For Ni3Pd (Fm-3m), a mean nearest-neighbour distance of 2.503 Å is targeted, with a tolerance of 0.002 Å. The pressure is varied, and each setting is calculated with PBE in GPAW 26.7.0. The search is restricted to 0, 2, 4 and 8 GPa, since runs are possible at these settings alone.

A first calculation is made at 0 GPa. It yields 2.514 Å. It is known that pressure usually brings the atoms closer together. With the current value too high, this fixes the side on which the next setting lies. The run at 2 GPa gave 2.504 Å. This result lies within the tolerance, so the search ends here.